### Setting the pressure to obtain a given lattice parameter b for FeNiBP (Pm)

Using PBEsol in VASP, we determine the pressure at which FeNiBP (Pm) attains a lattice parameter b of 3.2133 Å, to within 0.0010 Å. We compute this quantity only at 0, 2, 4, 6 and 8 GPa.

At 8 GPa, the calculation yields 3.1989 Å. Because pressure usually shortens the lattice parameters and the present value is too low, we choose 6 GPa as the next setting. It gives 3.2040 Å. From a linear estimate, the target lies at about 2.4 GPa. The nearest setting we can use is 2 GPa, and it yields 3.2135 Å. With this value inside the tolerance around the target of 3.2133 Å, the search concludes.